How to set the pressure so that NbB2 (P6/mmm) reaches a chosen c-axis Drude plasma energy

The question is at which pressure the c-axis Drude plasma energy of NbB2 (P6/mmm) reaches 8.725 eV, within 0.010 eV. I answered it with PBE calculations in VASP. The choice is limited to 0, 2.5, 5 and 10 GPa, so any answer has to be one of those.

The run at 0 GPa is the starting point, and it yields 8.620 eV. Too low on the first try, and that try was already at one end of the range. So the remaining candidates all lie on one side, and the next run uses 2.5 GPa, giving 8.671 eV. The linear estimate through the last two runs is about 5.1 GPa. Running the nearest setting, 5 GPa, gives 8.732 eV. That is within the tolerance, so the search stops here.